**Adjustment of share of Se replaced by Te to meet a mean nearest-neighbour distance specification for GeSn2Se6 (single layer)**

Question: at which share of Se replaced by Te does the mean nearest-neighbour distance of GeSn2Se6 (single layer) reach 2.70 Å, within 0.01 Å? Calculations with MACE-MPA-0 in MACE 0.3.16 are used to answer it. Only the following settings can be checked: 0, 16.7, 66.7, 83.3 and 100 %.

A first calculation at 100 % returns 2.90 Å. The first run used the setting at one end of the range, and its value came out too high. Only settings on one side remain, so 66.7 % is next. It gives 2.78 Å.

Right direction, but short of the target. Going on to 0 % gives 2.67 Å. A straight line through the last two runs reaches the target at about 18 %. The nearest available setting is 16.7 %, which gives 2.70 Å. That is within tolerance of the target, so the search stops here.